Among 11 crystals that contain silicon, a crystal is sought whose minimum direct gap equals 5.247 eV, within 0.200 eV. Each candidate is calculated in turn with r2SCAN in VASP 6.6.1. The following table lists the formation energy of each candidate, known from earlier calculations.

| candidate | structure | formation energy (eV/atom) |
|---|---|---|
| Si2GeSn | P-4m2 | 0.122 |
| Si5Ge2PbC4 | R3 | 0.319 |
| HfSi3O8 | P-4m2 | -3.140 |
| Si5Sn | I-4m2 | 0.099 |
| ZrSiO4 | Cmmm | -3.120 |
| Si4SnC5 | I-4m2 | -0.069 |
| YTaSiGeO8 | I-4m2 | -2.928 |
| Ag2HgSiTe3S | Cm | -0.202 |
| Hf2SiSnO8 | Cmm2 | -3.043 |
| SiGeN2O | Cc | -1.282 |
| Sr3SiO | Imma | -1.500 |

Among crystals that contain silicon, a higher formation energy has mostly gone with a smaller minimum direct gap in earlier results. The choice of candidate follows this. The first candidate is SiGeN2O, with a calculated minimum direct gap of 4.468 eV. This is too low, so a crystal with a lower formation energy comes next: Sr3SiO, whose formation energy is -1.500 eV/atom. It gives 0.406 eV. The result for Sr3SiO moved away from the target, against the rule of thumb, so the formation energy is not all that determines the outcome. The search continues. Because the last result is too low, HfSi3O8 is chosen next for its lower formation energy, -3.140 eV/atom. It yields 5.293 eV. The result matches the target of 5.247 eV within the tolerance, so this is the crystal that was looked for.